**A target maximum zone-centre phonon frequency without LO shift among crystals of space group P6/mmm that contain boron**

Which of 8 crystals of space group P6/mmm that contain boron has a maximum zone-centre phonon frequency without LO shift of 442.66 cm⁻¹, within 10.00 cm⁻¹? We calculate the maximum zone-centre phonon frequency without LO shift for one candidate at a time with MACE-MPA-0 in MACE.

For reference, the following table lists the volume per atom of each candidate, taken from earlier calculations.

| candidate | volume per atom (Å³) |
|---|---|
| NbB2 | 9.540 |
| WB2 | 8.754 |
| TaMn2B6 | 8.056 |
| LiZn3B | 14.461 |
| TaW2B6 | 8.950 |
| MoB2 | 8.788 |
| CrB2 | 7.520 |
| AlB2 | 8.397 |

The choice is guided by earlier results for crystals of space group P6/mmm that contain boron: those whose volume per atom is larger mostly have a maximum zone-centre phonon frequency without LO shift that is lower. The search opens with AlB2, and its maximum zone-centre phonon frequency without LO shift is 637.53 cm⁻¹. That is too high, so we turn to a crystal with a larger volume per atom: TaW2B6, whose volume per atom is 8.950 Å³. It gives 805.33 cm⁻¹. This moves away from the target despite the rule of thumb, a reminder that the volume per atom is only a rough guide. We continue with TaW2B6 set aside. Since the result is above the target, the next candidate should have a larger volume per atom. We pick LiZn3B (14.461 Å³), which gives 441.53 cm⁻¹. That makes it the crystal the search was after, and it ends after three runs.